**Finding the share of Tc replaced by Co for a target density in Tc (fcc)**

At which share of Tc replaced by Co does the density of Tc (fcc) reach 10.40 g/cm³, within 0.10 g/cm³? We answer this with MACE-MPA-0 calculations in MACE 0.3.16. Settings available for runs: 0, 25, 50, 75 and 100 %. Intermediate values are not covered.

The first run, at 0 %, gives 11.07 g/cm³. 25 % is tried next and gives 10.85 g/cm³. It was the only direction left, because the first run used an extreme setting and its value was too high.

A straight line through the two latest runs hits the target near 76 %, so the next run is at 75 %. It gives 9.87 g/cm³. From a linear estimate the target lies at about 48 %. Running at the nearest setting, 50 %, yields 10.42 g/cm³. This matches the target of 10.40 g/cm³ within tolerance. The search stops after four runs.